At which biaxial strain in the (001) plane does the density of SnO2 (rutile) reach 6.956 g/cm³, within 0.020 g/cm³? Calculations with PBEsol in VASP are used to answer this. Calculations are available at -4.5, -3, -1.5 and 0 % and at no other settings.

A first calculation is made at −4.5 % and returns 7.213 g/cm³. The value so far is too high. Since stretching a crystal usually lowers its density, the next setting is −1.5 %, which gives 6.961 g/cm³. This lies within the tolerance of the target, and the search ends after two runs.